## Looking through crystals that contain indium for a given band gap

We search 10 crystals that contain indium for a band gap of 1.303 eV, within 0.050 eV, calculating one candidate at a time with r2SCAN+rVV10 in VASP. We take the crystal structures as relaxed beforehand with PBEsol, and compute everything here on top of them. The mean atomic mass is known for each crystal, and we list it below:

\begin{tabular}{lr}
\hline
candidate & mean atomic mass (u) \\
\hline
InTe (C2/m) & 121 \\
GaIn2FeTe6 (P-6m2) & 112 \\
Y2Ga3InN6 (P31m) & 49 \\
Ga3In2N5 (R3m) & 51 \\
Ca3In2Bi4 (Pnnm) & 132 \\
Ga3InAs4 (Cc) & 78 \\
In4Sb3As (P3m1) & 112 \\
Sc4InN5 (I4/m) & 36 \\
Sc4AlIn3N8 (Cm) & 41 \\
AlIn4As5 (Cm) & 86 \\
\hline
\end{tabular}

If we look at earlier results for crystals that contain indium, a higher mean atomic mass mostly comes with a smaller band gap. We choose the next candidate with that in mind.

We begin with Sc4AlIn3N8 and get 1.418 eV.

That is too high, so we pick a crystal with a higher mean atomic mass: Y2Ga3InN6, at 49 u, which gives 1.319 eV.

This crystal fits 1.303 eV, and the search ends here after two runs.